Question: which of these 10 crystals that contain tungsten reaches a formation energy of -0.4026 eV/atom, within 0.0900 eV/atom? We answer it with PBE in VASP 6.6.1, one candidate per run.

For each candidate, the mean nearest-neighbour distance is known from earlier work. Here are the values.

| candidate | mean nearest-neighbour distance (Å) |
|---|---|
| WMo2Si6 (C222) | 2.5690 |
| CrWSi2Ge2 (Amm2) | 2.5902 |
| ScCuW2O8 (P2) | 1.9087 |
| TaAlW4Mo2 (P4/mmm) | 2.7531 |
| VWCN (R3m) | 2.0724 |
| TaW7 (Pm-3) | 2.6254 |
| HfTiW2O8 (Pmma) | 2.0018 |
| WMo2C3 (P-6m2) | 2.2014 |
| TiTa2WC2N2 (P3m1) | 2.2050 |
| WSi2PbO8 (Pm) | 1.8400 |

Which candidate comes next? For crystals that contain tungsten, earlier results help. A larger mean nearest-neighbour distance there mostly means a higher formation energy.

1. The search begins with ScCuW2O8, which gives -2.1978 eV/atom.
2. Too low. We move to a larger mean nearest-neighbour distance and choose WMo2Si6, whose mean nearest-neighbour distance is 2.5690 Å. The result is -0.4028 eV/atom.

This value is close enough to -0.4026 eV/atom. We have found our crystal.